# Looking through crystals of two elements for a given density

Using optPBE-vdW in VASP, we calculate the density of 13 crystals of two elements one at a time until one comes to 3.7 g/cm³, within 0.2 g/cm³. Each candidate comes with a known mean atomic mass, as listed below.

| candidate | mean atomic mass (u) |
|---|---|
| NbTe2 (R3m) | 116.0 |
| ScN (P4_2/mnm) | 29.5 |
| TaSi2 (Fddd) | 79.0 |
| ZnS (P6_3mc) | 48.7 |
| SiGe (R-3m) | 50.4 |
| AlN (P4_2/mnm) | 20.5 |
| Te2C (P4_2/mnm) | 89.1 |
| CoGe (P2_13) | 65.8 |
| ZrN (rock salt) | 52.6 |
| Zn3Pt (P-6m2) | 97.8 |
| BaO2 (I4/mmm) | 56.4 |
| NbS2 (R3m) | 52.3 |
| MnGa2 (P4/mmm) | 64.8 |

Within crystals of two elements, earlier results show the mean atomic masses and densities mostly rising together, with a higher mean atomic mass usually meaning a higher density. This is what guides our choice. MnGa2 goes first, with a density of 6.6 g/cm³. Too high, so we move to a lower mean atomic mass and try AlN (20.5 u). Its result is 3.1 g/cm³. The straight line through the last two results meets the target at a mean atomic mass of about 28.1 u, so ScN, with 29.5 u, comes next. It gives 3.2 g/cm³. The result is below the target, so we pick a crystal with a higher mean atomic mass. SiGe, at 50.4 u, gives 3.8 g/cm³. This crystal meets the target of 3.7 g/cm³ within the tolerance, which ends the search after four runs.